Tuning the band gap of Si4SnC5 (I-4m2) by shear strain between [100] and [001]

At which shear strain between [100] and [001] does Si4SnC5 (I-4m2) have a band gap of 1.01 eV? Tolerance 0.01 eV. Runs use PBE in VASP. Settings are limited to 0, +1.8, +3.6 and +5.4 %. Other values cannot be run.

At 0 % the value is 1.14 eV. The value from the first run was too high. That run was already at an end of the available settings. So the search moves to the one side left. Next is +1.8 %, with 1.12 eV. Closer, still short. Further to +5.4 %. Result: 1.01 eV. This is within the tolerance of the target. The search ends.